We asked at which biaxial strain in the (0001) plane the density of AlGaSbP (R3m) reaches 4.17 g/cm³, to within 0.01 g/cm³, and answered this with MACE-MPA-0 calculations in MACE 0.3.16. Runs could be performed only at -2.25, -1.5, -0.75 and 0 %.

The search begins at 0 %, with a result of 4.11 g/cm³. Our value is too low. We know that stretching a crystal usually lowers its density, so the next setting to try is -0.75 %, and it yields 4.15 g/cm³.

The last step helped but was not large enough. A run further on, at -2.25 %, gives 4.24 g/cm³. With the target between the values at -2.25 % and -0.75 %, the next setting is -1.5 %, between the two, giving 4.20 g/cm³. None of the settings reaches the target of 4.17 g/cm³ within the tolerance. It lies between the results for the neighbours -1.5 % and -0.75 %. Of these, -0.75 % is closer, giving 4.15 g/cm³, and a straight line between the two results reaches the target at about -1.05 %.